Adjustment of pressure toward a set lattice parameter b for InCuTeO (Pmm2)

The target was a lattice parameter b of 4.000 Å for InCuTeO (Pmm2), within 0.001 Å, reached by varying the pressure. The calculations used PBEsol in VASP. Runs were possible only at 0, 0.5, 1 and 2 GPa.

The search started at 0 GPa, which gave 4.008 Å.

The last value came out too high. As pressure usually shortens the lattice parameters, the appropriate side was clear, and 1 GPa produced 3.992 Å.

A straight line through the two latest runs gave about 0.50 GPa for the target, so the next run was at 0.5 GPa, the closest available. It gave 4.000 Å.

This was within the tolerance, and the search for 4.000 Å ended after three runs.